Selecting from crystals that contain zinc by band gap

Using VASP 6.6.1 with LDA, we go through 11 crystals that contain zinc, one at a time, to find a band gap of 1.96 eV within 0.08 eV.

Earlier work has given us the mean nearest-neighbour distance for all candidates, shown in the following table.

```
candidate   structure  mean nearest-neighbour distance (Å)
Zn3BeSe4        P-43m                               2.3013
ZnCd3TeSe3        R3m                               2.5250
ZnHg3Se4        P-43m                               2.5080
MgZnO2             Cm                               1.9479
ZnNi2Ge       Heusler                               2.4582
BaSrZnWO6       F-43m                               2.1079
ZnO          wurtzite                               1.9494
Zn2IBr3         P-6m2                               2.5287
CaZn2Sb2        P-3m1                               2.7436
ZnAu             R-3m                               2.6998
LiZnN          P4/nmm                               2.1135
```

We let earlier results for crystals that contain zinc guide the choice. In those, the ones with a larger mean nearest-neighbour distance mostly have a smaller band gap. For BaSrZnWO6, the first candidate, we obtain 2.70 eV. Too high. We move to Zn3BeSe4, whose mean nearest-neighbour distance is larger at 2.3013 Å, and get 1.91 eV. That lies close enough to 1.96 eV, so this is the crystal the search was meant to find.